This search goes through 9 crystals of space group Fddd to find one with a transverse speed of sound of 4.0 km/s within 0.1 km/s. The calculations use MACE-MPA-0 in MACE, one crystal at a time. Earlier calculations provide the mean nearest-neighbour distance for every candidate, as summarised below.

```
candidate  mean nearest-neighbour distance (Å)
Al2Ru                                    2.580
LiAuTe                                   2.697
In2Ru                                    2.840
HfSi2                                    2.650
Ga2Ru                                    2.581
SrMn2O4                                  2.021
K2Pd3Te4                                 2.905
Rb2Pd3Te4                                2.919
NbGe2                                    2.679
```

Earlier results for crystals of space group Fddd show that those with a larger mean nearest-neighbour distance mostly have a lower transverse speed of sound. This guides the choice of the next candidate.

1. The search begins with NbGe2. Its calculated transverse speed of sound is 3.7 km/s.
2. That is below the target, so we choose Ga2Ru, whose mean nearest-neighbour distance of 2.581 Å is smaller. It gives 2.9 km/s.
3. The step to Ga2Ru increased the distance to the target. Clearly the mean nearest-neighbour distance does not account for everything, so we continue. Since the value is too low, the next candidate is Al2Ru, with a smaller mean nearest-neighbour distance of 2.580 Å. Its result is 4.0 km/s.

It matches the target of 4.0 km/s within the tolerance, and the search stops after three runs.